At which biaxial strain in the (110) plane does the density of RbCl (CsCl type) reach 3.468 g/cm³, within 0.010 g/cm³? Calculations with PBEsol in VASP are used to answer this question. Within this study, a crystal can be computed at -2.4, -1.2, 0, +1.2 and +2.4 % only.

An initial run is made at 0 %, and it gives 3.417 g/cm³. It is well established that stretching a crystal usually lowers its density. As the current result was too low, the setting -2.4 % was the sensible next choice, and it returned 3.525 g/cm³. On a linear estimate from the last two runs, the target lies near -1.1 %. The nearest setting on offer is -1.2 %, with a result of 3.470 g/cm³. The value is acceptably close to 3.468 g/cm³, and no further runs are required.